# Setting the density of Ge3C (P2/m) by adjusting the biaxial strain in the (001) plane

To find the biaxial strain in the (001) plane at which the density of Ge3C (P2/m) comes to 5.06 g/cm³ (within 0.01 g/cm³), I ran PBE calculations in the unnamed plane-wave code. Settings other than -1.2, 0, +1.2 and +2.4 % could not be run, so only those values are covered.

Starting at 0 %, the result is 5.22 g/cm³.

Here the physics helps: stretching a crystal usually lowers its density. With the current value too high, the search moves to +1.2 %, giving 5.14 g/cm³.

A straight line through the last two runs reaches the target at about +2.4 %. The nearest available setting is +2.4 %, which gives 5.06 g/cm³.

That is within tolerance of the target, so the search stops here.